The target is a substitution energy of -0.388 eV, within 0.060 eV. There are 15 point defects in crystals that contain antimony to choose from. Each is calculated in turn with SevenNet-l3i5+D3(BJ) in SevenNet. We start from known values of the distance to the site's neighbours. Earlier calculations give them for all candidates, as listed below.

| candidate | crystal structure | defect | mean distance to neighbours (Å) |
|---|---|---|---|
| BiSbTeSe2 | – | Cl-doped, sheet, cell of 35 atoms | 3.1685 |
| Al2Ga2InSb5 | R3m | Sn-doped, cell of 40 atoms | 2.6617 |
| Sb2Te3 | R-3m | Cr-doped, cell of 35 atoms | 2.7813 |
| Sb2O5 | Cmcm | F-doped, cell of 42 atoms | 2.3080 |
| AlGa3Sb4 | R3m | Sn-doped, cell of 32 atoms | 2.8160 |
| Sb4AsPS4 | Cm | Cl-doped, cell of 30 atoms | 2.8977 |
| SbSI | Pnma | Si-doped, cell of 24 atoms | 2.1839 |
| AlGa2SbP2 | Imm2 | Pb-doped, −2.25% biaxial strain in the (001) plane, cell of 30 atoms | 2.7569 |
| Sb2Te2S | R3m | Se-doped, cell of 35 atoms | 2.8513 |
| Sb2Se3 | – | Sn-doped, sheet, cell of 35 atoms | 2.9239 |
| Ag3SbS3 | R3c | Pb-doped, cell of 28 atoms | 2.7271 |
| AlGaSbP | R3m | Ge-doped, cell of 28 atoms | 2.4804 |
| Sb4Se3SI4 | Pm | Cl-doped, cell of 24 atoms | 2.8067 |
| Sb2AsS2 | C2/m | Mn-doped, cell of 30 atoms | 2.5165 |
| BiSb3Te3Se3 | R3m | Br-doped, cell of 30 atoms | 3.1412 |

We choose candidates using a trend in earlier results for point defects in crystals that contain antimony. In these, the substitution energy is mostly lower when the distance to the site's neighbours is larger.

First, Si-doped SbSI is calculated. The result is 0.088 eV.

This is too high, so the next candidate has a larger distance to the site's neighbours: Ge-doped AlGaSbP, with 2.4804 Å. It gives 1.016 eV.

This goes against the rule of thumb. Ge-doped AlGaSbP moved the result away from the target, so other factors besides the distance to the site's neighbours matter. The search continues. Since the value is too high, we move to a larger distance to the site's neighbours. The candidate is Br-doped BiSb3Te3Se3 (3.1412 Å), which gives -0.391 eV.

The result is close enough to the target of -0.388 eV. This crystal is the answer, found after three runs.